**Picking one of the crystals of four elements by its elastic constant C12**

Which of 11 crystals of four elements has an elastic constant C12 of 104.06 GPa, within 5.00 GPa? The elastic constant C12 is computed one candidate at a time with LDA in the unnamed plane-wave code.

The formation energy of every candidate is already known from previous calculations:

| candidate | structure | formation energy (eV/atom) |
|---|---|---|
| GaInSeS | R3m | -0.57 |
| CaTi2PbO6 | P4/mmm | -3.04 |
| YSc2AlO6 | R3 | -3.70 |
| ZrHfAs3Se | P4mm | -0.99 |
| Zn8SiGe2Sn | I4/mmm | 0.12 |
| Mn6ZnGeC2 | P4/mmm | -0.08 |
| Ca2TiRuO6 | P4/mmm | -2.79 |
| Mg2ZnCdO4 | P3m1 | -2.15 |
| LaNbGe2O8 | I-4m2 | -2.55 |
| LaScAl2O6 | P4/mmm | -3.47 |
| Mg6TeSe3S2 | P3m1 | -1.25 |

Earlier results for crystals of four elements show that a higher formation energy mostly goes with a lower elastic constant C12, which guides the choice here.

First candidate Mg6TeSe3S2, result 43.00 GPa.

Fell short. Next, Ca2TiRuO6, whose formation energy is lower at -2.79 eV/atom, gives 185.35 GPa.

By a linear estimate the target needs a formation energy of about -1.91 eV/atom. I ran Mg2ZnCdO4 (-2.15 eV/atom), the nearest remaining, and got 103.81 GPa.

That is the one, so no further candidates need to be checked.